**Which pressure gives AlInAs2 (R3m) the wanted minimum optical phonon frequency**

We search for the pressure that brings the minimum optical phonon frequency of AlInAs2 (R3m) to 48 cm⁻¹, with a tolerance of 1 cm⁻¹. Each run uses MACE-MPA-0 in MACE 0.3.16. The choice of settings is limited to 0, 2, 4 and 8 GPa.

The first run, at 0 GPa, gives 56 cm⁻¹. The first result, taken at an end of the range, was too high. This leaves only one direction open. Running with 2 GPa gives 54 cm⁻¹. Fitting a straight line to the last two results puts the target near 8.0 GPa. The run at 8 GPa, the nearest setting, gives 48 cm⁻¹. This meets the target of 48 cm⁻¹ within the tolerance, and the search stops.